The elastic constant C11 of crystals of the CsCl type compared with a target value

We look for a crystal with an elastic constant C11 of 41.0 GPa, allowing 5.0 GPa, among 12 crystals of the CsCl type. One candidate at a time is calculated with PET-MAD-S 1.6 in UPET 0.3.1.

For each candidate, the volume per atom is already known from previous calculations:

```
candidate,volume per atom (Å³)
CdAu,18.833
MgNi,13.619
AlRu,13.242
ScCd,22.039
LiZn,14.304
CdCu,15.704
LiAg,15.607
GaNi,11.926
KI,39.274
CdAg,18.765
ZnNi,11.524
LiAu,14.996
```

Earlier data on crystals of the CsCl type show a tendency that helps here. Those with a larger volume per atom mostly have a lower elastic constant C11, and the next candidate is chosen accordingly.

First calculated is MgNi, and the result is 94.9 GPa. The value is too high. A larger volume per atom should help, so CdAu (18.833 Å³) is next. Its result is 103.1 GPa. This is a step in the wrong direction. For CdAu the volume per atom did not predict the result well, which shows that other factors matter too. The search goes on. Since the result lies above the target, we turn to a crystal with a larger volume per atom. This is ScCd, at 22.039 Å³, and it gives 88.3 GPa. That is too high, so the next candidate has a larger volume per atom: KI, with 39.274 Å³. It gives 37.7 GPa. That is within the tolerance of the target, and this crystal is the one we wanted.